This section follows a search among 10 crystals of space group I4/mcm for a mean nearest-neighbour distance of 1.98 Å, within 0.05 Å, in which the candidates are calculated one at a time with PBE in GPAW 26.7.0.

The candidates are listed below together with their mean atomic mass, which is known already.

```
candidate  mean atomic mass (u)
PbB2C2                       51
AlTlF4                       51
PbZrO3                       69
ZnPbS2                       84
CsBa2Br5                    101
Ca5Ge3H                      47
Hf2Ge                       143
YAlO3                        33
In5Bi3                      150
AlTlCl4                      62
```

The candidates are chosen with a rule drawn from earlier results for crystals of space group I4/mcm, in which those with a higher mean atomic mass have mostly shown a larger mean nearest-neighbour distance. We begin with In5Bi3, for which the calculation gives 3.27 Å. The value is above the target, and the next candidate is therefore Ca5Ge3H, whose mean atomic mass of 47 u is lower. Its result is 2.58 Å. To bring the result down, a crystal with a lower mean atomic mass is chosen, namely YAlO3 at 33 u, and it yields 1.98 Å. With this value inside the tolerance, the crystal in question has been found.